At which strain along [110] under uniaxial stress does the volume per atom of MgZnO2 (P4/mmm) reach 10.09 Å³, within 0.01 Å³? Calculations with PBE in SIESTA answer this. Runs are possible only at -3, -1.5, 0, +1.5 and +3 %.

The first run, at 0 %, gives 9.96 Å³. It is known that stretching a crystal usually gives it more volume. As the value so far is too low, +3 % is chosen next and yields 10.09 Å³. The result lies within the tolerance of the target, and the search stops after two runs.